Finding a crystal with a chosen Young's modulus among crystals that contain silicon

Which of 12 crystals that contain silicon has a Young's modulus of 40.7 GPa, within 10.0 GPa? We calculate the Young's modulus with rev-vdW-DF2 in CP2K, one candidate after another. For each candidate, the formation energy is already known from earlier calculations:

```
candidate  structure  formation energy (eV/atom)
SiSnC2         P-6m2                        1.15
SiPbC2         P-6m2                        1.59
RuSi       CsCl type                       -0.54
SiC3           P-4m2                        0.40
PtIrSi2       Pmn2_1                       -0.64
Si2SnC          Fmm2                        0.44
Sc3GaSi        Pm-3m                       -0.17
TiSiC2         P-6m2                        0.23
Si3Sn4C           Pm                        0.29
Si3N4          I-43d                       -1.13
SiSeS           P3m1                       -0.48
Si3Ge5Pb2      I-4m2                        0.20
```

The choice follows a trend from earlier results for crystals that contain silicon: where the formation energy is higher, the Young's modulus is mostly lower.

We begin with Si3Sn4C, which gives 58.2 GPa.

To bring the result down, we take a crystal with a higher formation energy, namely SiC3 at 0.40 eV/atom. Its result is 604.0 GPa.

The result for SiC3 moves away from the target, against the rule of thumb, so the formation energy does not decide the matter on its own. To bring the result down, we take a crystal with a higher formation energy, namely SiPbC2 at 1.59 eV/atom. Its result is 34.6 GPa.

With this value within the tolerance, the search has found its crystal after three runs.